## Finding the thickness of a film with (001) faces that gives AuO2 (I4_1/amd) the wanted density of states near the Fermi level

Task: find the thickness of a film with (001) faces at which the density of states near the Fermi level of AuO2 (I4_1/amd) reaches 0.88 states/eV per atom, within 0.04 states/eV per atom. Each trial is an r2SCAN calculation in VASP 6.6.1. Structures were not relaxed with the method used here but earlier, with PBEsol. Keep in mind that calculations are possible at 4.7, 7.1, 9.5 and 11.8 Å only.

At 11.8 Å, the first run gives 0.70 states/eV per atom. Since the starting setting was an extreme one and its result came out too low, the search can only move in one direction. Trying 9.5 Å gives 0.80 states/eV per atom. Since the last step did not go far enough, we continue to 4.7 Å and get 1.43 states/eV per atom. Next comes 7.1 Å, between 4.7 Å and 9.5 Å, whose results lie on either side of the target. It gives 0.90 states/eV per atom. That is close enough to 0.88 states/eV per atom to lie within the tolerance, so the search stops after four runs.